Searching zirconium-doped crystals that contain boron for a target substitution energy

Here we go through 8 zirconium-doped crystals that contain boron, calculating the substitution energy of one at a time with MACE-MPA-0 in MACE, until one reaches -0.9 eV within 0.1 eV.

Earlier calculations give the distance to the site's neighbours for every candidate, as listed here.

| candidate | crystal structure | defect | mean distance to neighbours (Å) |
|---|---|---|---|
| NbB2 | P6/mmm | Zr-doped, cell of 24 atoms | 2.503 |
| MnB2 | P6/mmm | Zr-doped, cell of 24 atoms | 2.373 |
| TiNbB2 | Amm2 | Zr-doped, cell of 28 atoms | 2.476 |
| ThOs2B2 | Fddd | Zr-doped, cell of 30 atoms | 2.976 |
| MgTiB2O6 | R-3 | Zr-doped, cell of 40 atoms | 2.116 |
| LaB4C2 | Amm2 | Zr-doped, cell of 28 atoms | 3.001 |
| YScCo4B4 | P4/mmm | Zr-doped, cell of 40 atoms | 2.812 |
| ScTaB4 | Pmmm | Zr-doped, cell of 24 atoms | 2.501 |

Earlier work on zirconium-doped crystals that contain boron shows that their substitution energies mostly grow with their distances to the site's neighbours, so the distance to the site's neighbours of a candidate is a fair guide to its substitution energy.

Our first choice is Zr-doped TiNbB2, with a result of 0.8 eV. Since the value is too high, we move to Zr-doped MgTiB2O6, which has a smaller distance to the site's neighbours (2.116 Å). The result is -0.9 eV. So this is the crystal that matches the target of -0.9 eV, and the search ends.